Calculations with PBEsol in the unnamed code are carried out at several settings of biaxial strain in the (0001) plane in order to determine where the volume per atom of Ti (P6/mmm) reaches 16.23 Å³, within 0.02 Å³. The set of admissible settings is restricted to -1.5, -1, -0.5 and 0 %.

An initial calculation at 0 % yields 16.47 Å³. With the value too high, the relation that stretching a crystal usually gives it more volume determines the side on which to continue. The run at -1 % returns 16.22 Å³. The result matches the target within the tolerance, and the workflow stops after two runs. From the runs on either side, the setting that gives exactly 16.23 Å³ is estimated by interpolation to be about -0.960 %.